Among 13 crystals that contain carbon, we want the one that reaches a density of 10.105 g/cm³, within 0.400 g/cm³. We compute the density with LDA in SIESTA 5.4.2, one crystal after another. We start with what we have, the mean atomic mass of every candidate:

```
candidate	structure	mean atomic mass (u)
Si3Ge2C	I-4m2	40.25
TiSiC2	P3m1	24.99
TiTaC2	P4/mmm	63.21
TaVC2	P2/m	63.98
WC	rock salt	97.93
SnPbC2	P-4m2	87.48
NbVC	P2/m	51.95
ZrNbC2	R-3m	52.04
Hf3CN2	P-3m1	95.92
Ta3WC4	Pmmm	96.84
ZrHfC2	R-3m	73.43
TiSnPbC	Pmm2	96.45
ZrSi3Ge2C2	R3m	43.10
```

Among crystals that contain carbon, a higher mean atomic mass mostly goes with a higher density, judging by earlier results. That guides our choice here. Our first calculation, for TaVC2, gives a density of 10.878 g/cm³. The result is above the target, so we go for a lower mean atomic mass. With TiTaC2, at 63.21 u, we get 10.184 g/cm³. This crystal fits 10.105 g/cm³, and the search ends here after two runs.